Target: a Young's modulus of 64.4 GPa, within 10.0 GPa. Candidates: 10 crystals that contain niobium. Each is calculated in turn with PET-OMAD-S in UPET.

Known formation energy, taken from earlier calculations, per candidate:

```
candidate            formation energy (eV/atom)
TiNb2Al (P4/mmm)                        −0.0828
Ta2Nb2VN5 (P-6m2)                       −1.3343
HfNb2Si6 (C222)                         −0.6340
NbW2CN2 (Amm2)                          −0.5239
NbAlRh2 (P4/mmm)                        −0.7652
TaNb3N4 (P-6m2)                         −1.3579
TiNbSi4 (Amm2)                          −0.6085
TaNbSbAs (Imm2)                         −0.3790
Hf2Ta2NbC5 (Imm2)                       −0.8454
Ti4NbW2MoSi8 (Amm2)                     −0.4344
```

For crystals that contain niobium, earlier results indicate that the Young's modulus is mostly lower where the formation energy is higher. The search uses this to decide which candidate to try.

Starting with TaNbSbAs gives a Young's modulus of 189.7 GPa.

Above the target. A higher formation energy is needed, so TiNb2Al comes next, with −0.0828 eV/atom. Its result is 65.2 GPa.

This is the one that was looked for, with the target of 64.4 GPa met.